### Searching germanium-doped crystals that contain oxygen for a wanted substitution energy

This search covers 15 germanium-doped crystals that contain oxygen. The target is a substitution energy of 1.111 eV, within 0.200 eV. We run PBE in VASP 6.6.1 for one candidate at a time. Earlier calculations give the change in volume per atom of each candidate. The table lists them.

| candidate | crystal structure | defect | change in volume (%) |
|---|---|---|---|
| InCuO2 | R-3m | Ge-doped, cell of 28 atoms | -2.03 |
| Sc2AlGaO6 | R3 | Ge-doped, cell of 40 atoms | 0.88 |
| ScAlMgO4 | R3m | Ge-doped, +0.5% biaxial strain in the (0001) plane, cell of 28 atoms | 1.41 |
| Ba2SnO4 | I4/mmm | Ge-doped, cell of 35 atoms | -1.99 |
| LaAlO3 | I4/mcm | Ge-doped, cell of 40 atoms | 0.76 |
| GaPO4 | I-4 | Ge-doped, cell of 30 atoms | 3.32 |
| ScAl2InO6 | R3 | Ge-doped, cell of 40 atoms | 1.04 |
| GaInO3 | P6_3/mmc | Ge-doped, cell of 30 atoms | 1.10 |
| MgSiO3 | Imm2 | Ge-doped, cell of 30 atoms | 2.32 |
| AlInCdO4 | R3m | Ge-doped, cell of 28 atoms | 1.72 |
| AlBO3 | R-3c | Ge-doped, cell of 40 atoms | 3.59 |
| RuBiO3 | R3c | Ge-doped, cell of 30 atoms | -0.04 |
| Li2NbMn3O8 | C2/m | Ge-doped, cell of 28 atoms | 0.64 |
| AlGaO3 | R32 | Ge-doped, cell of 40 atoms | 2.20 |
| HfSiSn2O8 | C2/m | Ge-doped, cell of 36 atoms | -2.07 |

This rule holds for germanium-doped crystals that contain oxygen in earlier results: if the change in volume per atom is larger, the substitution energy is mostly higher too. It guides the search.

Candidate 1 is Ge-doped MgSiO3. We get a substitution energy of 3.028 eV.

Too high. We move to a smaller change in volume per atom and choose Ge-doped Sc2AlGaO6, whose change in volume per atom is 0.88 %. The result is 2.330 eV.

A straight line through the last two results reaches the target at a change in volume per atom of about -1.63 %. The nearest remaining candidate is Ge-doped Ba2SnO4, with -1.99 %. We get 0.285 eV.

Too low. We move to a larger change in volume per atom and choose Ge-doped RuBiO3, whose change in volume per atom is -0.04 %. The result is 0.325 eV.

The result is too low, so we go to a larger change in volume per atom. The next candidate is Ge-doped Li2NbMn3O8 (change in volume per atom 0.64 %). We get 0.990 eV.

This matches the target of 1.111 eV. The search ends here.